Our task is to find a crystal. It should have a net spin moment per atom of 0.32 μB, within 0.07 μB. The candidates are 12 films that contain iron, and we calculate them one by one with LDA in SIESTA. Keep in mind how the structures were prepared. They were relaxed earlier with PBEsol.

We already know the density of states near the Fermi level for every candidate from earlier calculations. Here they are.

| candidate | crystal structure | film | DOS within 0.2 eV of the Fermi level (states/eV per atom) |
|---|---|---|---|
| FeNi(10-10) | R-3m | 4.3 Å | 1.139 |
| Li4VFeO4F2(100) | – | 9 Å, Fe at the surface | 0.350 |
| Fe3Te4Se2(010) | – | 9 Å, Se at the surface | 0.879 |
| Fe2Co(100) | Fmmm | 4.2 Å | 1.532 |
| MnFeNiPd(110) | Pmm2 | 4.3 Å | 0.943 |
| FeCo2Pd2(100) | C2/m | 10.9 Å | 1.087 |
| FeNi3(111) | Cu3Au type | 4.0 Å | 1.155 |
| MnFe2(001) | Fmmm | 11.9 Å | 1.308 |
| Fe2NiPt(110) | Pmmm | 8.5 Å | 0.905 |
| Fe3Ni2Pt(100) | Cmmm | 5.4 Å | 1.026 |
| FeNi2(110) | Pmmm | 8.1 Å | 1.061 |
| MnFe2Ni3B6(010) | – | 9 Å, Mn at the surface | 0.450 |

Earlier work on films that contain iron gives us a hint. If the density of states near the Fermi level is higher, the net spin moment per atom is mostly larger as well. We follow this hint when choosing.

The first candidate is FeNi2(110). Its net spin moment per atom comes out as 1.32 μB.

The target is lower than this. We move to a crystal with a lower density of states near the Fermi level. That is MnFe2Ni3B6(010), at 0.450 states/eV per atom. The result is 0.14 μB.

The target is higher than this. We move to a crystal with a higher density of states near the Fermi level. That is Fe2NiPt(110), at 0.905 states/eV per atom. The result is 1.65 μB.

The value lies above the target. The next candidate should have a lower density of states near the Fermi level. Fe3Te4Se2(010) has 0.879 states/eV per atom, and it gives 0.29 μB.

Here we have found the crystal we were looking for. No more candidates need checking.